Using PBEsol in Quantum ESPRESSO, I calculated the refractive index for one candidate at a time, to find which of 11 crystals of space group Fm-3m reaches 2.3 within 0.1. As a starting point, here are the minimum direct gaps of the candidates from earlier calculations.

```json
[
  {"candidate": "K2SiF6", "minimum direct gap (eV)": 7.5},
  {"candidate": "Cs2AgBiBr6", "minimum direct gap (eV)": 2.2},
  {"candidate": "Cs2PtH6", "minimum direct gap (eV)": 3.8},
  {"candidate": "Ba2CdWO6", "minimum direct gap (eV)": 3.3},
  {"candidate": "Cs2SiF6", "minimum direct gap (eV)": 7.2},
  {"candidate": "Cs2AgSbBr6", "minimum direct gap (eV)": 1.8},
  {"candidate": "Cs2TeBr6", "minimum direct gap (eV)": 2.2},
  {"candidate": "Cs2LiYCl6", "minimum direct gap (eV)": 4.8},
  {"candidate": "Rb2SiF6", "minimum direct gap (eV)": 7.2},
  {"candidate": "Cs2NaLaCl6", "minimum direct gap (eV)": 5.1},
  {"candidate": "Cs2GeF6", "minimum direct gap (eV)": 6.3}
]
```

In earlier results for crystals of space group Fm-3m, the minimum direct gaps and refractive indices mostly move in opposite directions, a larger minimum direct gap going with a lower refractive index. I used this when choosing among the candidates. The first candidate was Cs2GeF6, for which the refractive index came out as 1.5. Since this falls short of the target, I turned to a crystal with a smaller minimum direct gap, namely Cs2AgSbBr6 (1.8 eV), and obtained 2.5. As the value was too high, I moved to Ba2CdWO6, whose minimum direct gap of 3.3 eV is larger. It gave 2.2. This is the crystal I was looking for, so the search ends here.